Pressure needed for a chosen band gap in WSnO5 (Cm)

For WSnO5 (Cm), I need the pressure that brings the band gap to 2.29 eV, within 0.01 eV. The runs use revTPSS in VASP. The geometries come from an earlier r2SCAN relaxation. Only 0, 2.5, 5 and 10 GPa can be computed, so I stay with those.

First run, at 10 GPa: 2.07 eV.

Since the first run sat at an extreme setting and gave too low a value, only one direction is left to search. The next run used 2.5 GPa. It gave 2.27 eV.

The last step went the right way, only not far enough. At 0 GPa the result is 2.29 eV.

This result is within the tolerance, so no further runs are needed.